Question: which share of Se replaced by Te brings the lattice parameter a of HfSe2 (single layer) to 3.952 Å, within 0.006 Å? Method: PBE in GPAW. The choice of setting is limited to 0, 37.5, 50, 87.5 and 100 %.

The first calculation is done at 87.5 %. It gives 3.942 Å.

The value is below the target. A second run at 50 % is needed to find the direction. It gives 3.861 Å.

The last step went the wrong way. The next run is at 100 %, on the other side. It gives 3.970 Å.

Between 87.5 % and 100 % there is no further setting. The target of 3.952 Å lies between their two results. Each misses it by more than the tolerance. The closer is 87.5 %, giving 3.942 Å. A linear estimate places the target near 92 %.

The complete set of runs is tabulated here in sequence.

| share replaced (%) | a (Å) |
|---|---|
| 87.5 | 3.942 |
| 50 | 3.861 |
| 100 | 3.970 |